### Sifting through crystals that contain arsenic for a given shear modulus

Which of 10 crystals that contain arsenic has a shear modulus of 24.1 GPa, within 2.0 GPa? Calculations with PET-MAD-S 1.6 in UPET 0.3.1, one candidate at a time, can find out.

Earlier calculations already give the formation energy of each candidate, as the table shows.

| candidate | structure | formation energy (eV/atom) |
|---|---|---|
| In5AsN4 | R3m | -0.04 |
| Nb4As3C | P3m1 | -0.55 |
| Al5In2As7 | I-4m2 | -0.54 |
| NaLiSn4As4 | P2/m | -0.28 |
| Al2GaIn3Sb3As3 | Cm | -0.27 |
| In6Sb5As | Cm | -0.25 |
| Al3GaSb2As2 | Pmm2 | -0.38 |
| Al4Sb3As | P3m1 | -0.31 |
| Ga5SbAs6 | P31m | -0.22 |
| AlGa5As2N4 | P3m1 | -0.34 |

A useful pattern holds for crystals that contain arsenic in earlier results: a higher formation energy mostly comes with a lower shear modulus.

1. To begin, AlGa5As2N4 is calculated. Its shear modulus is 58.6 GPa.
2. Since the value is above the target, Ga5SbAs6 follows, its formation energy of -0.22 eV/atom being higher. It returns 13.3 GPa.
3. By a linear estimate from the last two results, the target lies near a formation energy of -0.25 eV/atom. The closest remaining candidate is In6Sb5As, at -0.25 eV/atom, which yields 21.1 GPa.
4. Below the target, then. Next in line is Al2GaIn3Sb3As3, chosen for its lower formation energy of -0.27 eV/atom, and it gives 25.5 GPa.

That matches the target of 24.1 GPa, so this crystal is the one sought.